We searched for the pressure that brought the density of Al2CoAg (Heusler) to 6.90 g/cm³, to within 0.02 g/cm³, using PBEsol calculations in VASP. Only a fixed set of settings was available for the simulations: 0, 2.5, 5, 7.5 and 10 GPa.

The initial run was made at 7.5 GPa and gave 7.10 g/cm³.

The value so far was too high. Since pressure raises the density, the next run used 5 GPa, which gave 7.00 g/cm³.

A linear estimate from the last two runs put the target near 2.5 GPa, so the run was made at 2.5 GPa, the closest setting available. It gave 6.90 g/cm³.

With that, the target of 6.90 g/cm³ was met, and the search stopped.

For reference, the runs appear below in the sequence in which they were performed.

| pressure (GPa) | density (g/cm³) |
|---|---|
| 7.5 | 7.10 |
| 5 | 7.00 |
| 2.5 | 6.90 |